The biaxial strain in the (0001) plane at which GaSe (R3m) reaches a given mean nearest-neighbour distance

At what biaxial strain in the (0001) plane does the mean nearest-neighbour distance of GaSe (R3m) come to 2.454 Å, within 0.001 Å? This is answered by calculations with PBE+D3(BJ), carried out in VASP. Calculations exist at -2, -1, 0, +1 and +2 %. Settings in between were not run.

At 0 %, the first calculation gives 2.460 Å. We know that stretching a crystal usually moves its atoms apart. With the value so far too high, the next run is placed at -2 %. It gives 2.448 Å.

From a straight line through the last two points, the target lies at about -1.0 %. The run at -1 %, which is closest to that, gives 2.454 Å. This meets the target of 2.454 Å within the tolerance. The search took three runs in total.

All runs from this section appear in the table that follows, listed in the order they were made.

| strain (%) | mean nearest-neighbour distance (Å) |
|---|---|
| 0 | 2.460 |
| -2 | 2.448 |
| -1 | 2.454 |